For CaZn2Cu3 (Cmmm), I'm looking for the strain along [100] under uniaxial stress that gives a transverse strain of -0.57 % ± 0.08 %, using SevenNet-0 in SevenNet 0.13.0. The runs are limited to the following settings: -3, -1.5, +1.5 and +3 %.

At -1.5 % the result is 0.45 %. The value so far is too high. Since a crystal that is stretched in one direction usually shrinks across it, the next run goes to +1.5 %, which gives -0.42 %.

That moved toward the target but fell short. The next run, at +3 %, gives -0.83 %. Between +1.5 % and +3 % there is no other setting, and the target of -0.57 % sits between their results. Neither is within the tolerance. The nearer one is +1.5 %, giving -0.42 %. Drawing a straight line between the two gives about +2.0 % for the target.